The task is to find the pressure at which Al4In2Sb3N3 (P3m1) has a lattice parameter c of 24.9348 Å, within 0.0400 Å. Each trial is an rVV10+SOC calculation in the unnamed plane-wave code. The settings at which a run can be made are 0, 2, 4 and 6 GPa, and none besides.

At 0 GPa the calculation gives 25.2885 Å. Our value is too high at this stage. Since pressure usually shortens the lattice parameters, the next setting to try is 2 GPa, and it gives 24.9550 Å. The target is reached at 2 GPa, where the value is 24.9550 Å, after two runs.